Which of 11 crystals of space group C2/m that contain tellurium comes to a minimum direct gap of 0.231 eV, within 0.050 eV, is found by calculating the candidates one after another with PBE in CP2K.

For each of the candidates, the mean nearest-neighbour distance is known from previous calculations:

```
candidate  mean nearest-neighbour distance (Å)
Ge4Sn3Te7                                3.054
Pb2TeS                                   3.029
K2LaYTe4                                 3.249
CdPb5Te6                                 3.204
RbKLa2Te4                                3.357
K2LaAlTe4                                3.121
Pb4TeSe2S                                3.094
Pb4Te2SeS                                3.110
K2LaLuTe4                                3.225
Ge3Sn2Te5                                3.036
K2LaScTe4                                3.169
```

For crystals of space group C2/m that contain tellurium, earlier results suggest a useful rule: where the mean nearest-neighbour distance is larger, the minimum direct gap is mostly larger too. This helps decide which candidate to try.

The calculation for K2LaYTe4, the first candidate, gives 1.482 eV.

This is too high, so the next candidate should have a smaller mean nearest-neighbour distance: Ge3Sn2Te5, with 3.036 Å. It gives 0.217 eV.

That result lies within the tolerance, which makes this crystal the one being sought. The search ends after two runs.